Choosing the strain along [0001] under uniaxial stress that gives In2SeS (R3m) a wanted uniaxial stress

This search concerns In2SeS (R3m) and its uniaxial stress. The target is 0.199 GPa, with a tolerance of 0.040 GPa. The setting to vary is the strain along [0001] under uniaxial stress, and the runs use PET-OMat-S+D3(BJ) in UPET. The only settings that can be computed are -1.5, -0.75, +0.75 and +1.5 %.

At −0.75 %, the first run gives −0.167 GPa.

The current value is too low. From physics, more stretching needs more tensile stress. The search therefore moves to +0.75 %. This run gives 0.195 GPa. The result falls inside the tolerance. The search is complete.